Crystals of space group P3m1 screened for a target minimum direct gap

Among 13 crystals of space group P3m1, which one has a minimum direct gap of 3.0 eV, within 0.2 eV? To answer this, we calculate the minimum direct gap with MS2 in VASP, one candidate after another. We begin with known results. Earlier calculations provide the volume per atom of each candidate, as listed below.

<table>
<tr><th>candidate</th><th>volume per atom (Å³)</th></tr>
<tr><td>HgPb5Te3S3</td><td>37.2</td></tr>
<tr><td>Lu2YSc3O9</td><td>12.0</td></tr>
<tr><td>GaAlP2</td><td>20.3</td></tr>
<tr><td>ScAl3N4</td><td>11.4</td></tr>
<tr><td>AlBP2</td><td>15.8</td></tr>
<tr><td>AlInP2</td><td>22.9</td></tr>
<tr><td>ScIn3N4</td><td>15.4</td></tr>
<tr><td>MgGeN2</td><td>12.0</td></tr>
<tr><td>Al2InSb2As</td><td>28.8</td></tr>
<tr><td>AlGaSbAs</td><td>25.6</td></tr>
<tr><td>YAl2N3</td><td>12.7</td></tr>
<tr><td>SiGe</td><td>21.4</td></tr>
<tr><td>LaYO3</td><td>14.8</td></tr>
</table>

The choice is guided by a trend. For crystals of space group P3m1, those with a larger volume per atom mostly show a smaller minimum direct gap. A first calculation, for AlGaSbAs, gives a minimum direct gap of 0.7 eV. This is too low. The next candidate should have a smaller volume per atom. We take YAl2N3, with a volume per atom of 12.7 Å³. It gives 2.9 eV. With this result the target is met. The search ends here.